### Formation energy across crystals that contain molybdenum: a search for a target value

Among 12 crystals that contain molybdenum, we look for a formation energy of -0.186 eV/atom within 0.020 eV/atom, computing each candidate with r2SCAN in VASP. Earlier calculations give the mean nearest-neighbour distance for every candidate, as the following table shows.

```json
[
  {"candidate": "WMo3Si8", "structure": "C2/m", "mean nearest-neighbour distance (Å)": 2.59},
  {"candidate": "HfTaMo2", "structure": "P4/mmm", "mean nearest-neighbour distance (Å)": 2.81},
  {"candidate": "TaWMo2C4", "structure": "P3m1", "mean nearest-neighbour distance (Å)": 2.20},
  {"candidate": "W3MoSi8", "structure": "Cmmm", "mean nearest-neighbour distance (Å)": 2.59},
  {"candidate": "Ti3W2MoSi3", "structure": "I4mm", "mean nearest-neighbour distance (Å)": 2.65},
  {"candidate": "Sr4WMoO8", "structure": "Cmmm", "mean nearest-neighbour distance (Å)": 2.12},
  {"candidate": "TaW2MoN4", "structure": "P-3m1", "mean nearest-neighbour distance (Å)": 2.19},
  {"candidate": "AlIrMo6", "structure": "Pm-3", "mean nearest-neighbour distance (Å)": 2.53},
  {"candidate": "Al5AgWMo", "structure": "P4/mmm", "mean nearest-neighbour distance (Å)": 2.72},
  {"candidate": "TiTa2MoSi4", "structure": "Pmm2", "mean nearest-neighbour distance (Å)": 2.59},
  {"candidate": "CuRuMo2", "structure": "P4mm", "mean nearest-neighbour distance (Å)": 2.63},
  {"candidate": "W4Mo3N7", "structure": "P3m1", "mean nearest-neighbour distance (Å)": 2.17}
]
```

Earlier results indicate that, among crystals that contain molybdenum, the formation energy is mostly higher when the mean nearest-neighbour distance is larger. We let this guide the search.

The first candidate is W4Mo3N7, and its formation energy comes out as -0.294 eV/atom. This is too low, so we take a crystal with a larger mean nearest-neighbour distance next: TaWMo2C4, whose mean nearest-neighbour distance is 2.20 Å. It gives -0.232 eV/atom. Too low. Next comes AlIrMo6, with a larger mean nearest-neighbour distance of 2.53 Å. We obtain -0.177 eV/atom. This crystal matches the target of -0.186 eV/atom, and the search stops after three runs.